The band gap of 14 crystals that contain tellurium is calculated one candidate at a time, with PBE+D3(BJ) in GPAW, until one comes within 0.060 eV of 1.243 eV. These calculations used structures relaxed in advance with PBEsol. The following table gives the known mean atomic mass of every candidate.

```json
[
  {"candidate": "Cd3Hg3Te2SeS3", "structure": "P31m", "mean atomic mass (u)": 114.11},
  {"candidate": "Cd3HgTe4", "structure": "Cm", "mean atomic mass (u)": 131.03},
  {"candidate": "Zn3CdTe4", "structure": "Cm", "mean atomic mass (u)": 102.37},
  {"candidate": "In4TeSeS2", "structure": "Pm", "mean atomic mass (u)": 91.25},
  {"candidate": "Zn3CdTe3Se", "structure": "P3m1", "mean atomic mass (u)": 96.29},
  {"candidate": "ZnCd7Te8", "structure": "P3m1", "mean atomic mass (u)": 117.07},
  {"candidate": "InSb3Te4Se2", "structure": "Cm", "mean atomic mass (u)": 114.84},
  {"candidate": "HgTe", "structure": "rock salt", "mean atomic mass (u)": 164.09},
  {"candidate": "Be2Cd2TeSe3", "structure": "P3m1", "mean atomic mass (u)": 75.92},
  {"candidate": "In3Te4", "structure": "Fd-3m", "mean atomic mass (u)": 122.12},
  {"candidate": "ZnHg2Te3", "structure": "C2", "mean atomic mass (u)": 141.56},
  {"candidate": "MgZn3Te4", "structure": "I-42m", "mean atomic mass (u)": 91.36},
  {"candidate": "AlCuTe2", "structure": "I-42d", "mean atomic mass (u)": 86.43},
  {"candidate": "Mg4Te2SeS", "structure": "Amm2", "mean atomic mass (u)": 57.93}
]
```

In selecting candidates, use was made of the observation that crystals that contain tellurium with a higher mean atomic mass mostly have a smaller band gap, according to earlier results.

The first candidate is In3Te4, with a calculated band gap of 0.000 eV. The result lies below the target, so Mg4Te2SeS, whose mean atomic mass is lower at 57.93 u, is calculated next. It yields 1.842 eV. A linear estimate from the last two results places the target near a mean atomic mass of 78.80 u. The closest remaining candidate is Be2Cd2TeSe3 (75.92 u), which gives 1.189 eV. As the result lies within the tolerance, the search ended with this crystal.